### Selection of a crystal by maximum zone-centre phonon frequency without LO shift among crystals of space group P-6m2 that contain nitrogen

Among 8 crystals of space group P-6m2 that contain nitrogen, one with a maximum zone-centre phonon frequency without LO shift of 840.44 cm⁻¹ (tolerance 10.00 cm⁻¹) is sought. Each candidate is calculated in turn at the PBE+D3(BJ) level in VASP 6.6.1.

Values of bulk modulus for each candidate, from earlier calculations, are listed below.

| candidate | bulk modulus (GPa) |
|---|---|
| AlBPN | 87.4 |
| InBPN | 68.1 |
| InBAsN | 62.1 |
| B4PN3 | 104.9 |
| AlBAsN | 80.6 |
| GaBAsN | 74.2 |
| GaBSbN | 64.7 |
| InBSbN | 61.3 |

Among crystals of space group P-6m2 that contain nitrogen, a higher bulk modulus has mostly been found together with a higher maximum zone-centre phonon frequency without LO shift in earlier results. This trend is used to select candidates.

1. InBAsN is calculated first and gives 722.81 cm⁻¹.
2. The result falls short of the target. The next candidate has a higher bulk modulus: InBPN (68.1 GPa), which gives 743.47 cm⁻¹.
3. Since the value is below the target, GaBAsN is chosen next for its higher bulk modulus of 74.2 GPa. It yields 908.32 cm⁻¹.

The search terminates here, after three runs, with no crystal found. The current results, read against the search rule, indicate a bulk modulus between 68.1 GPa and 74.2 GPa for the wanted crystal. No remaining candidate has a bulk modulus within these limits. The closest computed value was 908.32 cm⁻¹, for GaBAsN.